At which biaxial strain in the (0001) plane the mean nearest-neighbour distance of Sc2Ge2Te5 (P-3m1) reaches 2.9014 Å, within 0.0010 Å, is determined below by a series of rev-vdW-DF2 calculations in Quantum ESPRESSO. The available runs are restricted to the settings -2.25, -1.5, -0.75 and 0 %.

The first run, at 0 %, gives 2.9154 Å. The last value was too high. Because stretching a crystal usually moves its atoms apart, the search continued at -1.5 %, where the value is 2.9008 Å. The value is within the tolerance of the target, so the search stops here, after two runs in total. Interpolation between the runs places exactly 2.9014 Å at about -1.438 %.